**Matching a wanted band gap on the k-point mesh within crystals that contain nickel**

We want a crystal with a band gap on the k-point mesh of 3.6 eV, give or take 0.1 eV, from a set of 14 crystals that contain nickel. Each candidate gets its own PBE+U calculation in VASP. A gap below 0.1 eV counts as zero.

We have the formation energy for all candidates from earlier calculations. They are listed here.

<table>
<tr><th>candidate</th><th>formation energy (eV/atom)</th></tr>
<tr><td>Cs4Co3NiF12 (Im-3m)</td><td>-2.586</td></tr>
<tr><td>NiAg2P2O7 (C2/c)</td><td>-1.895</td></tr>
<tr><td>Pr2Ni2O5 (Pbam)</td><td>-2.515</td></tr>
<tr><td>NiAgMo2O8 (C2/c)</td><td>-1.616</td></tr>
<tr><td>Mg2Ni2OF6 (Fd-3m)</td><td>-2.732</td></tr>
<tr><td>NiCu2As2O7 (C2/c)</td><td>-1.285</td></tr>
<tr><td>Fe2NiMoO6 (R3)</td><td>-1.636</td></tr>
<tr><td>Li2Mn3NiO8 (R-3m)</td><td>-1.952</td></tr>
<tr><td>Ba5NiSn3O12 (P31m)</td><td>-2.474</td></tr>
<tr><td>K3FeNi2F9 (P6_3/mmc)</td><td>-2.708</td></tr>
<tr><td>Sr3Ni10O17 (C2/m)</td><td>-1.426</td></tr>
<tr><td>EuNi9Sn2 (P4/mbm)</td><td>-0.146</td></tr>
<tr><td>TlNi3O4 (I4/m)</td><td>-0.800</td></tr>
<tr><td>EuYMg2Ni8 (R3m)</td><td>-0.264</td></tr>
</table>

Among crystals that contain nickel, a higher formation energy has mostly gone with a smaller band gap on the k-point mesh in earlier results. That guides the choice here.

We start with Li2Mn3NiO8 and get 1.3 eV.

The value falls short, so we pick Mg2Ni2OF6, with a lower formation energy of -2.732 eV/atom. Its result is 3.5 eV.

Found it after two runs. The search ends.